Task: among 10 crystals that contain titanium, find one with a density of 7.8 g/cm³, within 0.1 g/cm³. Method: MACE-MPA-0. Program: MACE 0.3.16. One candidate per run. For every candidate, the mean atomic mass is known in advance. It is listed below.

```
candidate    structure  mean atomic mass (u)
TiNiGe2         Pmn2_1                  63.0
ZrTiSiGe          Pmmm                  60.0
Ti3Co3Si2Ge      P-62m                  49.9
LaTi2BiO6         Pmm2                  54.0
Ti2AlNiCu12       Fmm2                  59.0
Ti3Ta2Ru5         P2/m                 101.1
CdTiO3          Pmc2_1                  41.7
KLuTi2O6          Amm2                  40.6
HfTiMo2O8         P2/m                  45.5
Ti2GaCuS6           R3                  42.1
```

Guide for the search: in earlier results for crystals that contain titanium, the density is mostly higher where the mean atomic mass is higher.

Start with CdTiO3. The run gives 6.1 g/cm³. Too low. So the next candidate has a higher mean atomic mass. This is Ti2AlNiCu12, at 59.0 u. Result: 7.8 g/cm³. This crystal is the one sought. The search ends.